Among 9 crystals of space group P2_1, one with a density of 5.5 g/cm³ within 0.2 g/cm³ is sought. PET-OMat-S calculations in UPET 0.3.1 treat one candidate at a time. Known values of mean atomic mass for all candidates:

| candidate | mean atomic mass (u) |
|---|---|
| PdMoGe2 | 86.91 |
| YNbO4 | 40.97 |
| CuAgPdSn | 99.14 |
| Pt2Sb2PCl | 116.68 |
| GaRu2Bi | 120.21 |
| MnCrAlSb | 63.92 |
| FePtSi2 | 76.77 |
| Pd2Sb2PI | 102.37 |
| PdIrGe2 | 110.97 |

Among crystals of space group P2_1, a higher mean atomic mass has mostly gone with a higher density in earlier results. The choice of the next candidate relies on this, within crystals of space group P2_1 only. A first calculation for FePtSi2 yields 10.1 g/cm³. Too high: the search moves to a lower mean atomic mass, choosing YNbO4 (40.97 u). The result is 5.5 g/cm³. This crystal is the one sought, and the search ends after two runs.